Finding the pressure that gives HfSnSe3S (P3m1) its target maximum zone-centre phonon frequency without LO shift

At which pressure does the maximum zone-centre phonon frequency without LO shift of HfSnSe3S (P3m1) hit 332 cm⁻¹, within 1 cm⁻¹? We find out by running PBE+D3(BJ) calculations in VASP. For this study, runs are limited to 0, 1.5, 3 and 4.5 GPa, with nothing in between.

The first run, at 0 GPa, gives 320 cm⁻¹. Run one was already at the end of the range, and the value was too low. That leaves one direction to go, so the next run used 1.5 GPa. Result: 326 cm⁻¹. The straight line through the two most recent runs hits the target around 3.0 GPa. At 3 GPa, the nearest available setting, we get 332 cm⁻¹. The search ends here, since this is within the tolerance. Total: three runs.